## Search for the biaxial strain in its plane that gives MoO3 (single layer) a target film height

At which biaxial strain in its plane does MoO3 (single layer) have a film height of 6.14 Å? A deviation of up to 0.01 Å is accepted. The search uses PBEsol calculations run in VASP. No runs can be made at settings other than 0, +0.5, +1 and +2 %.

The first setting is 0 %. It yields 6.27 Å.

The first run used a setting at one end of the range. Its result was too high. Only settings on one side now remain. The next run uses +1 %. It gives 6.21 Å.

The last two results define a straight line. It meets the target near +2.17 %. The next run is at +2 %, the nearest available setting, and gives 6.14 Å.

The condition is fulfilled. No further runs are needed.